The question is which of 15 crystals of four elements has an elastic constant C13 of 57 GPa, within 3 GPa. I answer it by calculating the candidates one after another with PET-MAD-S 1.6 in UPET. For each candidate, the mean nearest-neighbour distance from earlier calculations is listed below.

```
candidate    structure  mean nearest-neighbour distance (Å)
AlGaAg2Te4         I-4                                2.676
TiZnCu2Se4       I-42m                                2.417
Mg2Hg4Se3S3       P3m1                                2.561
LaScInN3          I4mm                                2.219
AlGaIn4Sb6        P3m1                                2.744
InCuSeS            R3m                                2.414
InAuPd2Sn2       P-3m1                                2.784
Cd4Te2SeS         P3m1                                2.676
Al2GaAsN2        I-4m2                                2.024
YAlIn2N4          P3m1                                2.067
Hf2TaNbC4       P4/mmm                                2.265
CsGeI2F         P4/mmm                                2.861
ZrZnCu2Se4       I-42m                                2.443
Cs2GeSnI6       P4/mmm                                3.247
Ba2ZrHfS6        P-3m1                                2.723
```

I used a trend from earlier results for crystals of four elements. Those with a larger mean nearest-neighbour distance mostly have a lower elastic constant C13.

First I calculated Cd4Te2SeS, and the elastic constant C13 is 31 GPa. The value is below the target. I therefore chose TiZnCu2Se4, with its smaller mean nearest-neighbour distance of 2.417 Å, and got 59 GPa. This crystal meets the target of 57 GPa, and I stopped the search here.